Picking one of the crystals of space group C2/m that contain oxygen by its density

Goal: find, among 14 crystals of space group C2/m that contain oxygen, one with a density of 3.004 g/cm³ (±0.200 g/cm³). Each candidate is calculated in turn with SevenNet-0 in SevenNet.

Known mean atomic mass of each candidate:

```
candidate   mean atomic mass (u)
Ba2CuAg3O4                  72.6
Y2Ge2O7                     39.6
NaLiSc2O4                   23.0
HfTi2WO8                    48.8
BaTi2O5                     39.1
Hf2TiNbO8                   52.1
Sr4TiSnO8                   46.1
Hf3SiO8                     57.6
Li5NbO5                     18.9
Zn4SiSnO8                   38.3
NaSc2AuO4                   46.7
Cd4SiSnO8                   51.7
ZrO2                        41.1
MgSiO3                      20.1
```

Going by past results for crystals of space group C2/m that contain oxygen, those with a higher mean atomic mass mostly show a higher density, and the candidate is chosen accordingly.

The first candidate is Hf3SiO8, with a density of 8.345 g/cm³. Too high. A lower mean atomic mass should help, so Li5NbO5 (18.9 u) comes next and yields 3.092 g/cm³. That is the one, so no further candidates need to be checked.